Matching a wanted surface energy within films with (100) faces that contain iridium

Which of 14 films with (100) faces that contain iridium has a surface energy of 3.50 J/m², within 0.04 J/m²? The surface energy is calculated for one candidate at a time with PBEsol in the unnamed plane-wave code. Previous calculations have determined the mean nearest-neighbour distance of each candidate. These values are collected in the table below.

| candidate | crystal structure | film | mean nearest-neighbour distance (Å) |
|---|---|---|---|
| K4IrO4(100) | I4/m | 7.8 Å | 2.234 |
| CoIrSiGe(100) | P2_1 | 9.2 Å | 2.315 |
| CoNiIrSi6(100) | Imm2 | 7.6 Å | 2.316 |
| Ba2IrO4(100) | I4/mmm | 10.0 Å | 2.177 |
| Al4CuIr(100) | I422 | 9.0 Å | 2.470 |
| Cu5Ir(100) | C2/m | 6.3 Å | 2.530 |
| ZnGaCuIr(100) | I-4m2 | 7.6 Å | 2.519 |
| TiIrO4(100) | Cmmm | 9.6 Å | 1.919 |
| TiIrSi2(100) | Pmn2_1 | 5.9 Å | 2.452 |
| VIr3(100) | I4/mmm | 9.5 Å | 2.583 |
| Ga3Ir(100) | P4_2/mnm | 9.7 Å | 2.445 |
| AgIrSi2(100) | Pmn2_1 | 5.4 Å | 2.362 |
| NiIr2Si6(100) | I4/mmm | 3.9 Å | 2.336 |
| IrSnSe(100) | P2_1/c | 11.8 Å | 2.486 |

Earlier results for films with (100) faces that contain iridium show that those with a larger mean nearest-neighbour distance mostly have a higher surface energy. The next candidate is chosen with this in mind. The search begins with TiIrO4(100), which gives 1.52 J/m². The last result falls short of the target, so TiIrSi2(100) is calculated next, with a larger mean nearest-neighbour distance of 2.452 Å. It gives 1.65 J/m². Since the value is too low, a candidate with a larger mean nearest-neighbour distance is chosen next. This is VIr3(100), whose mean nearest-neighbour distance is 2.583 Å, and its result is 3.48 J/m². This crystal is the one that was looked for, so the search ends here.